The Fermi velocity of TaNbC2 (P-6m2) depends on the biaxial strain in the (0001) plane. The setting at which it reaches 3.55 ×10⁵ m/s, within 0.02 ×10⁵ m/s, is located here by calculations with LDA in VASP 6.6.1. It should be understood that results can be obtained solely at -2.4, -1.6, -0.8 and 0 %.

At 0 %, the starting point, the result is 3.49 ×10⁵ m/s.

A value that is too low at the extreme setting used first confines the search to one side. Accordingly, the next run is made at −0.8 % and gives 3.59 ×10⁵ m/s. Between the adjacent settings −0.8 % and 0 % the result passes the target of 3.55 ×10⁵ m/s, yet neither falls within the tolerance. Interpolating linearly gives about −0.48 % as the point where the target would be reached. Of the two, −0.8 % comes closest, at 3.59 ×10⁵ m/s.